We search for the pressure at which the lattice parameter a of ZnPbS2 (R-3m) reaches 3.85 Å within 0.01 Å, using LAK calculations in VASP. The available settings are limited to 0, 2, 4 and 6 GPa.

The search begins at 0 GPa, which gives 3.93 Å. We know that pressure usually shortens the lattice parameters. As the present value is too high, the search continues with 4 GPa and obtains 3.85 Å. This lies within the tolerance of the target, and the search ends here.